**Selecting from crystals that contain zinc by band gap**

Exercise: which of 14 crystals that contain zinc has a band gap of 5.5 eV, within 0.1 eV? The band gap is calculated one candidate at a time with PBE in FLEUR. The crystal structures were relaxed beforehand with PBEsol.

Known values of the mean atomic mass for the candidates are as follows.

```
candidate      structure  mean atomic mass (u)
ZnO             wurtzite                 40.69
ZnNiSb      half-Heusler                 81.94
Zn2TeSe            P-6m2                 84.33
Mg3Zn2CdO6            P1                 34.34
ZnCd2SeS2           Imm2                 72.22
Ca2ZnAs2          I4/mmm                 59.08
Mg3ZnF8             Pmmm                 24.19
Zn4SeS3               Pm                 54.58
Mg3Zn2O5          I4/mmm                 28.37
Zn4S3O                Cm                 46.71
CeZnSbO           P4/nmm                 85.81
ZnNi3C             Pm-3m                 50.69
MgZnTe2             P3m1                 86.22
CaLiZn2            F-43m                 44.44
```

Among crystals that contain zinc, a higher mean atomic mass mostly goes with a smaller band gap, according to earlier results. The search uses this rule.

The first candidate is Zn4SeS3. Its band gap comes out as 1.9 eV.

The result is below target, so a lower mean atomic mass is called for. Mg3ZnF8 has 24.19 u and comes out at 5.5 eV.

The result meets the target of 5.5 eV, so this is the crystal that was looked for.